The question considered here is the biaxial strain in the (0001) plane at which SiSn (P-6m2) attains a volume per atom of 28.78 Å³, with a tolerance of 0.07 Å³. Calculations with PET-OMat-S, carried out in UPET, are used to answer it. Calculations are available only at 0, +0.75, +1.5 and +2.25 %.

Initially, a run is made at +1.5 %. It returns 28.62 Å³.

Stretching a crystal usually gives it more volume, as is known. As the value so far is too low, the search continues with +2.25 %, which produces 28.97 Å³. The target of 28.78 Å³ lies between the results for +1.5 % and +2.25 %, which are neighbouring settings, but neither result is within the tolerance. The closer of the two is +1.5 %, with 28.62 Å³. Linear interpolation between the two results reaches the target at about +1.84 %.